Goal: a volume per atom of 27.872 Å³ (tolerance 0.100 Å³) for AlGa2InSb4 (Pmm2), by adjusting the pressure. Method: r2SCAN in VASP. In this setup, runs are possible only at 0, 2, 4 and 6 GPa.

Starting point: 0 GPa, result 30.538 Å³. So far the result is too high. It is known that pressure lowers the volume per atom. On that basis I continued with 4 GPa, which gave 28.560 Å³. A straight line through the last two runs reaches the target at about 5.4 GPa. The nearest available setting is 6 GPa, which gave 27.804 Å³. The result lies within the tolerance of the target, so no further runs are needed.